Here the goal is a band gap of 5.23 eV, to within 0.20 eV, among 10 crystals that contain scandium. I did the calculations one by one with SCAN in VASP.

From earlier calculations I already had the mean nearest-neighbour distance of each candidate:

```
candidate           mean nearest-neighbour distance (Å)
ScAlBi2O6 (R3)                                    2.013
LaScSi2O7 (C2)                                    1.731
Sc3Al2GaN6 (Cm)                                   1.960
ScGa3C (Pm-3m)                                    2.340
ScTe (P6_3/mmc)                                   2.917
LaScAl2O6 (P-3m1)                                 1.927
KScZr2O6 (Amm2)                                   2.093
Mg2ScTaO6 (Pmm2)                                  1.911
Sc2Hf4FeSb2 (Amm2)                                2.732
KScF4 (I-4m2)                                     2.046
```

For crystals that contain scandium, earlier results show that those with a larger mean nearest-neighbour distance mostly have a smaller band gap, so I used that to guide the choice. The first run, on ScGa3C, gives 0.00 eV. To bring the value up, LaScSi2O7 is chosen for its smaller mean nearest-neighbour distance (1.731 Å). Result: 5.25 eV. So this is the crystal I was looking for.